Using PBEsol in VASP, we search for the share of Ta replaced by Fe at which the transverse speed of sound of Ta (bcc) equals 2.0 km/s to within 0.1 km/s. We should keep in mind that runs are possible only at 0, 25, 50, 75 and 100 %.

Our first run is made at 25 % and returns 2.2 km/s.

This is too high, and a single run does not tell us which way to move, so we make a second run at 0 %. It gives 2.0 km/s. This meets the target of 2.0 km/s within the tolerance, which brings the search to an end.